The target is a transverse speed of sound of 2.568 km/s, with a tolerance of 0.060 km/s, and the candidates are 12 crystals that contain lutetium. Their transverse speed of sound is calculated one by one with PBEsol in the unnamed plane-wave code.

Each candidate's mean atomic mass is known from the outset and is listed below.

```
candidate,mean atomic mass (u)
LuPd4P2 (P4_2/mnm),94.7
LuGaO3 (P6_3cm),58.5
Lu3YO6 (Pm),71.0
Lu2O3 (R-3c),79.6
LuYB4C4 (P4/m),35.5
LuH2 (fluorite),59.0
LuS (rock salt),103.5
LuV4AgO12 (P-1),37.7
Lu5Sn3 (P6_3/mcm),153.9
Lu2Mn2O7 (Fd-3m),52.0
LuYTa2O8 (C2),62.8
Lu2WMoO8 (Immm),63.1
```

Among crystals that contain lutetium, earlier results show that those with a higher mean atomic mass mostly have a lower transverse speed of sound. This trend guided the choice of candidates.

The first calculation is made for LuYB4C4 and gives 4.668 km/s. With the result too high, LuS is chosen next for its higher mean atomic mass of 103.5 u. It gives 2.344 km/s. The last two results define a straight line that reaches the target at a mean atomic mass of about 96.9 u. Of the candidates not yet calculated, LuPd4P2 (94.7 u) is closest, and its result is 1.709 km/s. The result for LuPd4P2 moved away from the target, contrary to the rule of thumb, which shows that the mean atomic mass is not the only factor. The search nevertheless continues. With the result too low, LuH2 is chosen next for its lower mean atomic mass of 59.0 u. It gives 2.601 km/s. This crystal therefore meets the target of 2.568 km/s, and no further candidates need to be examined.